### Which of the crystals with the zinc-blende structure has the lattice parameter a we want

Which of 11 crystals with the zinc-blende structure has a lattice parameter a of 5.729 Å, within 0.080 Å? To find out, we run vdW-DF calculations in VASP 6.6.1, one candidate per run.

Here is the mean atomic mass of each candidate, which is already known:

```
candidate  mean atomic mass (u)
BeTe                      68.31
GaP                       50.35
BN                        12.41
GaAs                      72.32
GaF                       44.36
BAs                       42.87
HgS                      116.33
HgTe                     164.09
GaSb                      95.74
HgSe                     139.78
SiC                       20.05
```

Here is what guides the choice: among crystals with the zinc-blende structure, a higher mean atomic mass mostly goes with a larger lattice parameter a, going by earlier results.

Starting with GaAs, we get a lattice parameter a of 5.845 Å. The result exceeds the target, and the search turns to a lower mean atomic mass. The choice is BeTe, at 68.31 u, which yields 5.742 Å. So this is the crystal we were looking for.